Adjusting pressure to reach a chosen density in ZrRuPb2O6 (Fm-3m)

The aim of this search is to find the pressure at which the density of ZrRuPb2O6 (Fm-3m) reaches 8.749 g/cm³, within 0.020 g/cm³. Each setting is checked by a calculation with SevenNet-l3i5 in SevenNet. Calculations are limited to a fixed set of settings, namely 0, 2, 4 and 8 GPa.

A first calculation at 0 GPa yields 8.531 g/cm³. The value obtained so far is too low. Because pressure raises the density, the search moves to 4 GPa, which gives 8.735 g/cm³. Since the result falls inside the tolerance, the search is complete after two runs.